The question is which of 13 crystals of three elements has a density of 5.3 g/cm³, within 0.3 g/cm³. The density is calculated with LDA in GPAW, one candidate at a time.

The table gives the known mean atomic mass of each candidate.

```
candidate                  mean atomic mass (u)
GaIn7As8 (Pm)                             92.05
LuFe4P12 (Im-3)                           45.30
CaCuH3 (cubic perovskite)                 21.33
CsInF3 (Fm-3m)                            60.94
Sb2Te2Se (R-3m)                          115.54
SiGeO4 (P-42_1m)                          27.45
Ti2MnCr (Heusler)                         50.67
BaSnS2 (P2_1/c)                           80.04
ScTaO4 (I-4m2)                            48.32
YHfC2 (R-3m)                              72.85
Ca2AsCl (R-3m)                            47.63
MnFePt (P3m1)                            101.95
Ti2TaAg3 (P4/mmm)                        100.05
```

The choice is guided by earlier results for crystals of three elements, in which the density is mostly higher where the mean atomic mass is higher. Starting with Ti2TaAg3, the result is 10.4 g/cm³. Too high. Moving to a lower mean atomic mass, the next candidate is ScTaO4 (48.32 u), which gives 6.3 g/cm³. Drawn through the last two results, a straight line meets the target at a mean atomic mass of about 35.70 u. Nearest among those left is SiGeO4, at 27.45 u. It yields 5.4 g/cm³. The crystal sought is thus found, its value meeting the target of 5.3 g/cm³ within the tolerance.